## Shear strain between [001] and [110] as a means of setting the minimum direct gap of CdS (zinc blende)

The question addressed here is what shear strain between [001] and [110] gives CdS (zinc blende) a minimum direct gap of 2.085 eV, allowing a deviation of 0.008 eV. It is answered by calculations with HSE06 in VASP 6.6.1. The geometries were taken from an earlier relaxation performed with r2SCAN. The available settings are limited to 0, +2.25, +4.5 and +6.75 %.

A first calculation at +6.75 % gives a value of 1.972 eV. The value from the first run, taken at an end of the range, was too low. Since the search cannot go further in that direction, it proceeds to +4.5 %, where the value is 2.033 eV. A straight line through the last two runs reaches the target at about +2.6 %. The nearest available setting, +2.25 %, gives 2.087 eV. This result is close enough to the target, within the stated tolerance, and the search ends at this point.